# Adjusting biaxial strain in the (001) plane to reach a target mean nearest-neighbour distance in Ti3VO8 (Cm)

Target for this search: a mean nearest-neighbour distance of 1.828 Å for Ti3VO8 (Cm), within 0.001 Å, set by choosing the biaxial strain in the (001) plane. The runs are done with MACE-MPA-0+D3(BJ) in MACE 0.3.16. We can run the calculations at -3, -2, -1 and 0 %, and at no other settings.

A first run at 0 % comes out at 1.850 Å.
So far the result is too high. It is known that stretching a crystal usually moves its atoms apart. Following this, the search moves to -2 % and obtains 1.835 Å.
The linear estimate through the last two points is about -2.9 %. At -3 %, the nearest setting available, the result is 1.829 Å.
That is close enough to 1.828 Å, and the search stops after three runs.

For reference, all runs carried out so far are collected here in the order they were made.

```json
[
  {"strain (%)": 0, "mean nearest-neighbour distance (Å)": 1.850},
  {"strain (%)": -2, "mean nearest-neighbour distance (Å)": 1.835},
  {"strain (%)": -3, "mean nearest-neighbour distance (Å)": 1.829}
]
```